## Locating the strain along [0001] under uniaxial stress at which NaHF2 (R-3m) reaches a set minimum direct gap

At which strain along [0001] under uniaxial stress does the minimum direct gap of NaHF2 (R-3m) reach 6.935 eV, within 0.004 eV? We answer this with PBEsol calculations in VASP 6.6.1. Calculations can be done at -3.6, -2.4, -1.2 and 0 % only, which sets the resolution of the answer.

At 0 %, the first result is 7.025 eV. Run one was made at the edge of the available settings. Its value was too high, which leaves settings on one side only. Setting −1.2 % comes next and gives 6.999 eV. From the last two runs, a linear estimate gives −4.2 %. At −3.6 %, the closest available setting, the result is 6.936 eV. This is within the tolerance, so the search stops here.